Calculations with PET-MAD-S 1.6, performed in UPET, are used to determine the strain along [100] under uniaxial stress at which the uniaxial stress of NiCu3 (I4/mmm) equals 1.1 GPa to within 0.2 GPa. Within this study, a crystal can be evaluated at -2, -1, +1 and +2 % only.

The first run, at +2 %, gives 2.3 GPa.

So far the value is too high. It is known that more stretching needs more tensile stress. The search therefore moves to +1 %, and the result is 1.1 GPa.

This agrees with the target of 1.1 GPa within the tolerance, and the search ends after two runs.